La2CuAuSe4 (Pma2): solving for the biaxial strain in the (001) plane that yields a given volume per atom

Goal of this workflow: a volume per atom of 23.1 Å³ (within 0.1 Å³) for La2CuAuSe4 (Pma2), reached by adjusting the biaxial strain in the (001) plane. Each run is a PBEsol calculation in VASP. The set of settings that can be run is fixed to -3.6, -2.4, -1.2 and 0 %.

The first run, at 0 %, gives 23.4 Å³. Running −2.4 % next gives 22.9 Å³. This setting was chosen because the value was too high and stretching a crystal usually gives it more volume. From the last two runs, a linear estimate lands at about −1.4 %. The closest setting we have is −1.2 %. There the value is 23.1 Å³. This meets the target within the tolerance. The search took three runs in total.